**Searching crystals that contain sulfur for the desired effective hole mass**

Which of 14 crystals that contain sulfur has an effective hole mass of 0.377 mₑ, within 0.040 mₑ? The candidates were calculated one at a time with LDA in VASP 6.6.1 to answer this. The crystal structures used here had been relaxed beforehand with r2SCAN.

Previous calculations supply the minimum direct gap for all candidates, listed in the table that follows.

| candidate | minimum direct gap (eV) |
|---|---|
| ZnAlAsS (R3m) | 1.11 |
| K2Na2H4SeS3 (Cm) | 2.56 |
| Zn4Te2SeS (P3m1) | 0.31 |
| Zn3HgS4 (P3m1) | 0.66 |
| Pb2SeS (P3m1) | 1.12 |
| BeCdSeS (Pmm2) | 1.37 |
| Zn3HgSe2S2 (Cm) | 0.30 |
| La2SO2 (P-3m1) | 2.99 |
| CaCu2SnSe3S (Cm) | 0.41 |
| AgHgSI (Pmma) | 1.12 |
| MgCdSeS (Pmm2) | 1.42 |
| Cu2S (P4_32_12) | 0.82 |
| HfSiS4 (I4_1/amd) | 1.75 |
| Zn5TeSe3S (Imm2) | 0.87 |

Since earlier results for crystals that contain sulfur mostly pair a larger minimum direct gap with a larger effective hole mass, candidates were chosen with this in mind. The first candidate is HfSiS4, whose effective hole mass comes out as 0.953 mₑ. Since the result lies above the target, the next candidate has a smaller minimum direct gap. It is Zn3HgS4, at 0.66 eV, and it gives 0.350 mₑ. That matches 0.377 mₑ within the tolerance, so this crystal is the one being looked for.